At which share of Ta replaced by Nb does the lattice parameter a of TaVN2 (P-6) come to 5.091 Å, within 0.001 Å? The question is addressed by calculations with PET-OMat-S, carried out in UPET. Calculations are available only at 0, 33.3, 66.7 and 100 %, so the question can be answered only for these settings.

For the first run, at 100 %, the value obtained is 5.100 Å. Because the opening run at the extreme end of the range already produced a value above the target, the search could move in one direction only. At 33.3 % the result was 5.096 Å. The direction of the last step was correct, but the target was not reached. Continuing to 0 % gives 5.091 Å. With this value inside the tolerance, no further runs are needed.

Listed in the table that follows are all of the runs discussed above, from first to last.

```
share replaced (%)  a (Å)
100                 5.100
33.3                5.096
0                   5.091
```